One by one, 11 films with (010) faces that contain phosphorus are calculated with PBE in VASP, with the goal of finding a work function of 4.75 eV within 0.06 eV.

Each candidate's mean nearest-neighbour distance is known from earlier calculations. These values are shown below.

```
candidate       crystal structure                    film  mean nearest-neighbour distance (Å)
GaIn2Sb2P(010)               Imm2                  13.3 Å                                 2.61
WP2(010)                   Cmc2_1                  11.2 Å                                 2.29
Zr2NiP(010)                P2_1/m                   3.6 Å                                 2.43
Fe2Sb3P(010)                    –  13 Å, P at the surface                                 2.41
TaNbAsP(010)                 Imm2                   5.1 Å                                 2.52
ZrP2(010)                    Pnma                   3.5 Å                                 2.35
MoAsP(010)                 Cmc2_1                  17.3 Å                                 2.38
CoReP(010)                   Pnma                   7.6 Å                                 2.25
NbVP2(010)                   Imm2                   4.9 Å                                 2.39
Mo2AsP(010)                Pmc2_1                  12.8 Å                                 2.44
Nb2AsP(010)                    Cm                   5.1 Å                                 2.49
```

Earlier results give a useful pointer here: among films with (010) faces that contain phosphorus, those with a larger mean nearest-neighbour distance tend, in most cases, to have a smaller work function.

The search starts with NbVP2(010), whose work function is found to be 4.58 eV. This is too low, so a crystal with a smaller mean nearest-neighbour distance is chosen next: MoAsP(010), with a mean nearest-neighbour distance of 2.38 Å. It gives 4.74 eV. Since this result falls within the tolerance, this is the crystal that was sought, found after two runs.